# Search among crystals that contain yttrium for a crystal with a set entropy at 298 K

It is to be found which of 14 crystals that contain yttrium reaches an entropy at 298 K of 46 J/(K·mol of atoms) to within 1 J/(K·mol of atoms). For this, PBEsol calculations in Quantum ESPRESSO are run on one candidate at a time.

The following table gives the mean atomic mass, already known, for each candidate.

| candidate | mean atomic mass (u) |
|---|---|
| YPd2Sn (Heusler) | 105 |
| CsYTe2 (R-3m) | 119 |
| YAsO4 (I4_1/amd) | 38 |
| YScB4 (Pmmm) | 30 |
| NaYS2 (R-3m) | 44 |
| NaYSe2 (R-3m) | 67 |
| Y4Se3S (Pm-3m) | 78 |
| YPd2Pb (Heusler) | 127 |
| YPb3S4 (Pm-3m) | 105 |
| YAu2 (I4/mmm) | 161 |
| YIn (CsCl type) | 102 |
| YVO4 (I4_1/amd) | 34 |
| Y2Si2O7 (C2/m) | 31 |
| YTlS2 (R-3m) | 89 |

The selection is guided by a trend seen in earlier results for crystals that contain yttrium: where the mean atomic mass is higher, the entropy at 298 K is mostly higher as well.

A first calculation was made for YTlS2, giving 39 J/(K·mol of atoms).

The value is too low. The search moves to a higher mean atomic mass. For YPd2Sn, with 105 u, the result is 46 J/(K·mol of atoms).

With this result, the crystal sought is identified, and the search is stopped.